Target: a minimum direct gap of 3.062 eV ± 0.010 eV for NaLiTaNbO6 (R3), by adjusting the biaxial strain in the (0001) plane. Calculations: PBE, CP2K. Only the settings 0, +1.2, +2.4 and +3.6 % are available for runs.

A first run at 0 % yields 3.277 eV. +1.2 % is tried next and gives 3.210 eV. It was the only direction left, because the first run used an extreme setting and its value was too high. From a linear estimate the target lies at about +3.9 %. Running at the nearest setting, +3.6 %, yields 3.059 eV. The result lies within the tolerance, and the search ends after three runs.